This entry determines the strain along [110] under uniaxial stress at which PbTiO3 (I4/m) attains a density of 6.581 g/cm³, within a tolerance of 0.007 g/cm³. The calculations use MACE-MPA-0 and were run in MACE. Calculations can be performed only at the following settings: -1, 0, +1 and +2 %.

The first run, at 0 %, gives 6.532 g/cm³.

At this stage the result is too low. It is known that stretching a crystal usually lowers its density, and the search therefore moves to -1 %, where the value is 6.579 g/cm³. This value lies within the tolerance, so no further runs are needed.